### Minimum direct gap of ZnSnO3 (C2/m) as a function of strain along [010] under uniaxial stress

The aim is to find the strain along [010] under uniaxial stress at which the minimum direct gap of ZnSnO3 (C2/m) equals 0.87 eV to within 0.01 eV. Calculations were performed with PBEsol in VASP 6.6.1. The computed settings are restricted to -2, -1, 0, +1 and +2 %.

The search starts at 0 %, with a result of 0.81 eV.

Too low. With only one run, the direction is unknown, so -1 % was tried next. The result is 0.84 eV.

The last two results, connected by a straight line, meet the target at about -2.0 %. At -2 %, the closest available setting, the result is 0.87 eV.

This is within the tolerance, and the search ends after three runs.